Finding a crystal with a given minimum optical phonon frequency among crystals with the half-Heusler structure that contain antimony

The question is this. Which of 10 crystals with the half-Heusler structure that contain antimony has a minimum optical phonon frequency of 120.9 cm⁻¹, within 5.0 cm⁻¹? The minimum optical phonon frequency is calculated for one candidate at a time, with PBE in VASP.

Each candidate's volume per atom is available from earlier calculations. These values appear in the table that follows.

| candidate | volume per atom (Å³) |
|---|---|
| HfCuSb | 22.321 |
| SrCuSb | 26.424 |
| TaFeSb | 17.582 |
| NbFeSb | 17.586 |
| MnPdSb | 20.031 |
| GdNiSb | 21.940 |
| HfZnSb | 24.696 |
| LuNiSb | 20.631 |
| MnPtSb | 20.138 |
| TiFeSb | 17.633 |

The choice is guided by a trend. For crystals with the half-Heusler structure that contain antimony, those with a larger volume per atom mostly show a lower minimum optical phonon frequency. A first calculation, for LuNiSb, gives a minimum optical phonon frequency of 153.0 cm⁻¹. This is too high. The next candidate should have a larger volume per atom. We take HfCuSb, with a volume per atom of 22.321 Å³. It gives 83.3 cm⁻¹. The last two results define a straight line. It reaches the target at a volume per atom of about 21.409 Å³. Among those left, GdNiSb is closest, at 21.940 Å³, and gives 151.4 cm⁻¹. This search closes without a result after three runs. Its guiding rule and the values found so far point to a volume per atom above 21.940 Å³ and below 22.321 Å³. No candidate left untried lies in that window. The best approach was 151.4 cm⁻¹, for GdNiSb.